We want the pressure that brings the lattice parameter a of InI (Cmcm) to 4.64 Å, to within 0.01 Å. Calculations with PBEsol in VASP 6.6.1 are used to find it. Calculations are available only at the following settings: 0, 1, 2, 3 and 4 GPa.

A first run at 0 GPa yields 4.74 Å.

The current value is too high. Since pressure usually shortens the lattice parameters, the next setting has to lie on the side that corrects this, which is 2 GPa. It gives 4.64 Å. Since this is close enough to 4.64 Å, within the tolerance, no further runs are needed. The search took two runs in total.